### Search over strain along [0001] under uniaxial stress for a target uniaxial stress of ZrTiGe2 (R-3m)

The target is a uniaxial stress of -0.49 GPa for ZrTiGe2 (R-3m), with a tolerance of 0.06 GPa. The setting varied is strain along [0001] under uniaxial stress, and each point is calculated with PBE in VASP. Runs are restricted to -1.6, -0.8, +0.8 and +1.6 %, with no intermediate settings possible.

At +0.8 %, the first calculation yields 0.32 GPa. The search moves to -0.8 %, because the value is too high and more stretching needs more tensile stress. The result there is -0.25 GPa. The last two runs, joined by a straight line, point to about -1.47 %. At -1.6 %, the nearest setting available, the result is -0.46 GPa. This is within the tolerance, so the search ends after three runs.